Calculations with PBE in Quantum ESPRESSO 7.5 were run to find the biaxial strain in the (0001) plane that brought the mean nearest-neighbour distance of Co3NiSi8 (R-3m) to 2.3140 Å within 0.0006 Å. Only the settings 0, +1, +2 and +3 % were available for runs.

The starting point was 0 %. The result was 2.3020 Å. It was known that stretching a crystal usually moves its atoms apart. As the current value was too low, the search moved to +2 %, which gave 2.3103 Å. A straight-line estimate through the last two results gave roughly +2.9 %. Rounded to the nearest available setting, +3 %, this yielded 2.3143 Å. That value lay within the tolerance, and the search was closed.